# Searching among crystals that contain indium for a target Debye temperature

The task is to find, among 13 crystals that contain indium, a crystal whose Debye temperature is 437 K, within 10 K. Each candidate is calculated in turn with r2SCAN as implemented in VASP 6.6.1. The mean nearest-neighbour distance of each candidate is known from earlier calculations and is listed in the following table.

| candidate | structure | mean nearest-neighbour distance (Å) |
|---|---|---|
| ScInTe2 | R-3m | 3.06 |
| ScInN2 | Pmn2_1 | 2.12 |
| GaIn5N6 | P31m | 2.07 |
| AlInAs2 | P-4m2 | 2.51 |
| InBP2 | R3m | 2.13 |
| InAlSb2 | P3m1 | 2.72 |
| Al2GaInSb2As2 | Pm | 2.56 |
| InBPN | P3m1 | 1.82 |
| YScInN3 | P3m1 | 2.32 |
| In2AsP | P-4m2 | 2.59 |
| TaInO4 | P2/c | 1.97 |
| In3SbAsP | Imm2 | 2.65 |
| InP | zinc blende | 2.56 |

The choice of the next candidate follows a tendency seen in earlier results for crystals that contain indium, where a larger mean nearest-neighbour distance mostly goes with a lower Debye temperature.

The first candidate is ScInN2, with a Debye temperature of 418 K.

The result lies below the target. Moving to a smaller mean nearest-neighbour distance, we calculate GaIn5N6 (mean nearest-neighbour distance 2.07 Å) and find 415 K.

Against the expected trend, GaIn5N6 moves the result away from the target, which shows that the mean nearest-neighbour distance is not all that counts. We continue the search. With the result below the target, we continue with TaInO4, whose mean nearest-neighbour distance is smaller at 1.97 Å. It gives 443 K.

This value agrees with the target of 437 K within the tolerance, so this crystal is the one looked for.